Calculations with PBEsol in VASP 6.6.1 determine the thickness of a film with (001) faces at which the mean nearest-neighbour distance of IrO2 (rutile) comes to 1.927 Å, within 0.001 Å. Runs are available only at 4.7, 6.3, 7.9 and 9.5 Å.

The search starts at 7.9 Å, which gives 1.925 Å. Too low, but the direction is not yet known, so the next run is at 6.3 Å. It gives 1.909 Å. The direction was wrong. On the other side, at 9.5 Å, the result is 1.927 Å. The target of 1.927 Å is met within the tolerance, and the search is complete.

The complete sequence of runs is given in the following table.

| thickness (Å) | mean nearest-neighbour distance (Å) |
|---|---|
| 7.9 | 1.925 |
| 6.3 | 1.909 |
| 9.5 | 1.927 |